# A crystal with the wanted density among crystals that contain titanium

Here is the search for a density of 4.2 g/cm³, within 0.2 g/cm³, among 11 crystals that contain titanium. Each candidate was calculated in turn with PBE in VASP. Here are the known values of the mean atomic mass for all the candidates.

\begin{tabular}{lrr}
\hline
candidate & structure & mean atomic mass (u) \\
\hline
Ti2Se3 & P-3m1 & 66.53 \\
Ti3PdSi & P-6m2 & 55.62 \\
Ti4C3 & Pm-3m & 32.50 \\
Ti3TaGe8 & C222 & 75.47 \\
Ti7Si16 & P1 & 34.11 \\
YTi & P6/mmm & 68.39 \\
Zr3Ti & I4/mmm & 80.38 \\
Ti2PTe2 & P-3m1 & 76.38 \\
Ti4Se & I4/mmm & 54.09 \\
TiSi & P4/nmm & 37.98 \\
TiTa7 & P4/mmm & 164.31 \\
\hline
\end{tabular}

Among crystals that contain titanium, a higher mean atomic mass has mostly gone with a higher density in earlier results. That steered which candidate I picked next. TiTa7 came first and gave 15.0 g/cm³. Since the result was too high, I moved to a crystal with a lower mean atomic mass, TiSi (37.98 u), and got 4.1 g/cm³. Since this is within the tolerance, this crystal is the answer, found after two runs.